In this exercise we look among 13 crystals of space group Fm-3m for one with a formation energy of -0.96 eV/atom, within 0.07 eV/atom. The formation energy is calculated for one candidate at a time with PBE in GPAW 26.7.0. The table below lists the mean nearest-neighbour distance of every candidate, taken from earlier calculations.

| candidate | mean nearest-neighbour distance (Å) |
|---|---|
| Ba2TaBiO6 | 2.252 |
| K3ScI6 | 3.233 |
| CaPb2TeO6 | 2.168 |
| K2WBr6 | 2.805 |
| Cs2TaBiS6 | 2.727 |
| Na2YAuI6 | 3.250 |
| Tl3BiF6 | 2.546 |
| Rb2CaZnBr6 | 2.917 |
| CsLiTa2O6 | 2.199 |
| Cs2CuAsBr6 | 2.926 |
| Sr2TiSnO6 | 2.151 |
| Cs2CdHgCl6 | 2.885 |
| ZnPb3 | 3.333 |

Since earlier results for crystals of space group Fm-3m show that those with a larger mean nearest-neighbour distance mostly have a higher formation energy, we let the mean nearest-neighbour distance guide our choice.

The first candidate is K3ScI6, and the calculation gives -1.45 eV/atom. The result lies below the target. Following the rule of thumb, we pick a crystal whose mean nearest-neighbour distance is larger, namely ZnPb3 (3.333 Å), and obtain 0.12 eV/atom. From the last two results, a linear estimate gives a mean nearest-neighbour distance of roughly 3.264 Å. Among the candidates left, Na2YAuI6 is nearest with 3.250 Å. The result is -0.99 eV/atom. This matches the target of -0.96 eV/atom, so the search stops after three runs.